Candidates from a set of 11 crystals of space group R-3m are calculated one at a time with PBE in VASP 6.6.1, until one shows a maximum zone-centre phonon frequency without LO shift of 616.9 cm⁻¹ within 20.0 cm⁻¹.

The following table gives the volume per atom of each candidate as obtained in earlier calculations.

```json
[
  {"candidate": "Na3Ag2Cl5", "volume per atom (Å³)": 22.6},
  {"candidate": "Al3Co", "volume per atom (Å³)": 14.4},
  {"candidate": "SrMgBr4", "volume per atom (Å³)": 30.7},
  {"candidate": "SrMgS2", "volume per atom (Å³)": 22.5},
  {"candidate": "LiAgF2", "volume per atom (Å³)": 12.5},
  {"candidate": "KSbS2", "volume per atom (Å³)": 26.6},
  {"candidate": "MgS2", "volume per atom (Å³)": 20.9},
  {"candidate": "GeSnSe2", "volume per atom (Å³)": 25.2},
  {"candidate": "ScVC2", "volume per atom (Å³)": 10.5},
  {"candidate": "CsK3Cl4", "volume per atom (Å³)": 35.2},
  {"candidate": "K3Au3Sb2", "volume per atom (Å³)": 31.9}
]
```

For crystals of space group R-3m, earlier results link a larger volume per atom to a lower maximum zone-centre phonon frequency without LO shift in most cases, which directs the search.

Starting with K3Au3Sb2, we find a maximum zone-centre phonon frequency without LO shift of 179.7 cm⁻¹. Being below the target, this points to a crystal with a smaller volume per atom, and LiAgF2, at 12.5 Å³, yields 459.6 cm⁻¹. Since the result is too low, the next candidate has a smaller volume per atom. For ScVC2 (10.5 Å³), we obtain 688.9 cm⁻¹. Search terminated without result. From the results so far and the search rule, the sought crystal should have a volume per atom between 10.5 Å³ and 12.5 Å³. None of the untried candidates falls in this interval. Closest value obtained: 688.9 cm⁻¹, for ScVC2.